Screening of crystals of space group P-6m2 for a chosen mean nearest-neighbour distance

One at a time, 11 crystals of space group P-6m2 are calculated with LDA in SIESTA 5.4.2 until one gives a mean nearest-neighbour distance of 2.02 Å within 0.03 Å.

Known values of mean atomic mass for all candidates are given in the following table.

```
candidate,mean atomic mass (u)
Ta2NbMoS8,67
NbVS4,45
ScIn2Sb2As,99
ZrReTe2S2,99
WMoP2I2,99
WSnTe4,135
MoSnSe4,88
GaBPN,31
ScAuSi,90
Sc2GaInO6,37
ScNbSe4,76
```

Earlier results for crystals of space group P-6m2 indicate that those with a higher mean atomic mass mostly have a larger mean nearest-neighbour distance, which is used to guide the search.

For MoSnSe4, the first candidate, the calculated mean nearest-neighbour distance is 2.65 Å.

Next is GaBPN, whose mean atomic mass of 31 u is lower. Its result is 1.84 Å.

Following a straight line through the last two results points to a mean atomic mass of roughly 44 u. The nearest candidate, NbVS4 with 45 u, gives 2.39 Å.

Linear estimation from the latest pair suggests a mean atomic mass near 36 u, so Sc2GaInO6 (37 u) is next, yielding 2.02 Å.

This identifies the crystal sought, which concludes the search.